Picking a crystal from the mercury-doped crystals by its substitution energy

I want to find which of 11 mercury-doped crystals has a substitution energy of 1.0 eV, within 0.2 eV. I calculate the substitution energy for one candidate at a time with PBE in VASP 6.6.1. The change in volume per atom for every candidate is known from previous runs. Here they are:

| candidate | crystal structure | defect | change in volume (%) |
|---|---|---|---|
| Al2O3 | C2/m | Hg-doped, cell of 30 atoms | 5.10 |
| In2O3 | R-3c | Hg-doped, cell of 30 atoms | 1.26 |
| AlCuTe2 | I-42d | Hg-doped, cell of 32 atoms | 1.01 |
| GaInO3 | Cm | Hg-doped, cell of 30 atoms | 2.50 |
| Li3As | P6/mmm | Hg-doped, cell of 32 atoms | -0.06 |
| LiZnN | half-Heusler | Hg-doped, cell of 48 atoms | 4.75 |
| AlGaO3 | R3c | Hg-doped, cell of 40 atoms | 2.62 |
| ScAlIn2N4 | P-42m | Hg-doped, cell of 32 atoms | 3.22 |
| AlGa2In2Sb5 | Cm | Hg-doped, cell of 30 atoms | -0.39 |
| Ba3Na2SrLi2H12 | P-4m2 | Hg-doped, cell of 40 atoms | 3.84 |
| Na3BN2 | P2_1/c | Hg-doped, cell of 24 atoms | 9.57 |

From what I have seen before for mercury-doped crystals, the change in volume per atom and the substitution energy tend to rise together. I pick candidates on that basis.

I started with Hg-doped Ba3Na2SrLi2H12 and got 3.4 eV. That is too high, so next is a crystal with a smaller change in volume per atom: Hg-doped In2O3, at 1.26 %. It gives 4.6 eV. The result for Hg-doped In2O3 moved away from the target, against the rule of thumb, so the change in volume per atom is not all that counts. To bring the value down I chose Hg-doped AlGa2In2Sb5, whose change in volume per atom of -0.39 % is smaller. Its result is 0.7 eV. A straight line through the last two results puts the target at a change in volume per atom of about -0.26 %. Among those left, Hg-doped Li3As comes nearest (-0.06 %), and it gives 1.1 eV. This is within tolerance, so the search ends here after four runs.